The thickness of a film with (11-20) faces required for a prescribed band gap in Zn4SeS3 (P3m1)

The aim is to find the thickness of a film with (11-20) faces at which the band gap of Zn4SeS3 (P3m1) equals 3.0 eV to within 0.1 eV. I use PBEsol calculations carried out with the unnamed plane-wave code. The settings available to me were 3.8, 5.7, 7.7 and 9.6 Å, and I have no results in between.

I begin at 9.6 Å, where I find 2.3 eV. I began at an extreme of the setting range and obtained a value below the target. That left settings on one side only, and I continued with 7.7 Å, which yielded 2.5 eV. The last step went in the right direction but not far enough, so I continue to 5.7 Å. This gives 2.7 eV. Moving on in the same direction to 3.8 Å, since the last step fell short, I find 3.0 eV. The result agrees with 3.0 eV within the tolerance, which concluded the search. In total I made four runs.